This search looks for the share of Hf replaced by W that brings the lattice parameter b of Hf5C2N3 (C2/m) to 3.2427 Å within 0.0010 Å. All runs use PET-OMat-S in UPET. At present, the calculations can be carried out at 0, 6.67, 10 and 20 % only.

At 20 %, the first result is 3.2233 Å.

Too low at the extreme setting means the remaining settings are all on one side. The next run uses 6.67 % and returns 3.2351 Å.

Going further in the same direction, the run at 0 % gives 3.2423 Å.

Here the result falls within the tolerance around the target 3.2427 Å, and the search ends.